This search goes through 9 crystals that contain strontium to find a minimum direct gap of 4.12 eV, within 0.10 eV. One candidate is calculated at a time, using HSE06 in VASP 6.6.1.

Previous calculations provide the mean nearest-neighbour distance for all candidates:

```
candidate           mean nearest-neighbour distance (Å)
SrMg2Sb2 (P-3m1)                                 2.9739
Sr2ZrSnO6 (P4/mmm)                               2.2049
SrMg2AsP (P3m1)                                  2.7346
SrCa2PN (P4/mmm)                                 2.5924
Sr2CuAuO4 (C2/m)                                 2.0876
SrGeTeO6 (P312)                                  1.9744
SrMg2P2 (P-3m1)                                  2.7018
SrMg2As2 (P-3m1)                                 2.7782
SrO (P6_3/mmc)                                   2.4671
```

For crystals that contain strontium, earlier results show that the minimum direct gap is mostly smaller where the mean nearest-neighbour distance is larger. This helps in choosing which candidate to try. The first calculation, for SrMg2P2, gives 3.00 eV. Too low. The search moves to a smaller mean nearest-neighbour distance and takes SrO (2.4671 Å). Its result is 4.00 eV. The value lies below the target, so the next candidate needs a smaller mean nearest-neighbour distance. Sr2ZrSnO6, with 2.2049 Å, gives 4.82 eV. No match was found. Judging by the results so far and the rule behind the search, the mean nearest-neighbour distance of the wanted crystal should lie between 2.2049 Å and 2.4671 Å. No candidate left to try has a mean nearest-neighbour distance in that interval. The closest was SrO, at 4.00 eV.